The task: find the strain along [0001] under uniaxial stress at which SiGe2Sn (R3m) has a mean nearest-neighbour distance of 2.4930 Å, give or take 0.0020 Å. Calculations with PET-MAD-S 1.6, run in UPET 0.3.1, will answer it. Before you choose, check which settings are available. The calculations exist only for -2.4, -1.2, 0, +1.2 and +2.4 %.

Starting at -2.4 %, the result is 2.4636 Å. So far the value is too low. Since stretching a crystal usually moves its atoms apart, the next setting should lie on the side this points to, so we try 0 %. It gives 2.4799 Å. Next, we draw a straight line through the last two points. It meets the target near +1.9 %, so we run at +2.4 %, the closest setting, and get 2.4986 Å. A straight line through the last two runs reaches the target at about +1.7 %. The nearest available setting is +1.2 %, which gives 2.4892 Å. At the end we have to accept that no setting fits. The target, 2.4930 Å, falls between the results for the neighbouring settings +1.2 % and +2.4 %, and neither is within the tolerance. Closest is +1.2 %, at 2.4892 Å. If we join the two results with a straight line, it crosses the target at about +1.7 %.